# Searching among crystals that contain nitrogen for a given density

The task is to find, among 9 crystals that contain nitrogen, a crystal whose density is 5.132 g/cm³ to within 0.080 g/cm³. Each candidate is calculated in turn with PET-OMat-S, using UPET. For each candidate we already know the mean atomic mass, as listed below.

```
candidate	mean atomic mass (u)
Sc3AlInN5 (C2/m)	34.67
NbAlN2 (P3m1)	36.98
Ti2InCN2 (Cm)	41.76
Hf3Ge3N8 (P-6)	61.82
Sc3Al2InN6 (Cm)	32.31
Sc2AlInN4 (P2/m)	35.97
GaAlN2 (P3m1)	31.18
Al2GaIn2N5 (R3m)	42.34
HfNb3N4 (C2/m)	64.15
```

Earlier results for crystals that contain nitrogen show that those with a higher mean atomic mass mostly have a higher density, and we use this to guide the choice of candidates. As a first candidate we take Hf3Ge3N8, which gives 6.878 g/cm³. The result lies above the target. Following the rule of thumb, we pick a crystal whose mean atomic mass is lower, namely Al2GaIn2N5 (42.34 u), and obtain 5.428 g/cm³. A straight line through the last two results puts the target at a mean atomic mass of about 38.36 u. Of the candidates left, NbAlN2 is closest, at 36.98 u. It gives 5.097 g/cm³. This crystal is therefore the one we were looking for, and the search ends here.